### Identification of a crystal with a target change in volume per atom among point defects in crystals that contain niobium

The aim was to find which of 15 point defects in crystals that contain niobium has a change in volume per atom of 1.062 % to within 0.200 %. Candidates were calculated one after another with the unnamed plane-wave code at the r2SCAN+D3(BJ)-ATM level.

The distance to the site's neighbours of each candidate, as known from earlier calculations, is listed in the following table.

<table>
<tr><th>candidate</th><th>crystal structure</th><th>defect</th><th>mean distance to neighbours (Å)</th></tr>
<tr><td>NbSiC2</td><td>P3m1</td><td>Sc-doped, cell of 32 atoms</td><td>2.14</td></tr>
<tr><td>K2TaNbO6</td><td>P4/mmm</td><td>W-doped, cell of 40 atoms</td><td>1.94</td></tr>
<tr><td>TiNbW2Se4S4</td><td>P-6m2</td><td>6.25% Sb</td><td>2.78</td></tr>
<tr><td>LiNb3O8</td><td>Cmcm</td><td>Zn-doped, cell of 48 atoms</td><td>1.86</td></tr>
<tr><td>LiNbO3</td><td>R3c</td><td>Zr-doped, cell of 40 atoms</td><td>2.12</td></tr>
<tr><td>NbMoN2</td><td>Pmm2</td><td>25% C</td><td>2.20</td></tr>
<tr><td>Mg3Nb6O11</td><td>P-3m1</td><td>As-doped, cell of 40 atoms</td><td>2.49</td></tr>
<tr><td>NbMoSe2S2</td><td>P-6m2</td><td>25% Bi</td><td>2.97</td></tr>
<tr><td>Nb4P3C</td><td>P3m1</td><td>16.7% S</td><td>2.61</td></tr>
<tr><td>NbWSi2C4</td><td>P3m1</td><td>N-doped, cell of 32 atoms</td><td>2.05</td></tr>
<tr><td>LiNbO2</td><td>P6_3/mmc</td><td>N-doped, cell of 32 atoms</td><td>2.09</td></tr>
<tr><td>Zr3HfNb2N6</td><td>P-6m2</td><td>16.7% Sn</td><td>2.79</td></tr>
<tr><td>HfNb3O6</td><td>R-3</td><td>La-doped, cell of 40 atoms</td><td>2.34</td></tr>
<tr><td>NbPS4</td><td>I-4</td><td>Mo-doped, cell of 48 atoms</td><td>2.29</td></tr>
<tr><td>NbS2</td><td>CdI2 type</td><td>2.78% Se</td><td>2.65</td></tr>
</table>

The choice of the next candidate was based on earlier results for point defects in crystals that contain niobium, according to which a larger distance to the site's neighbours is mostly accompanied by a larger change in volume per atom.

The calculation for Sc-doped NbSiC2, chosen as the first candidate, yielded 0.597 %. The result lay below the target. Accordingly, a candidate with a larger distance to the site's neighbours was selected, namely NbMoN2 with 25% C (2.20 Å), which gave 0.930 %. After two runs, NbMoN2 with 25% C was identified as meeting the target of 1.062 %, with 0.930 %.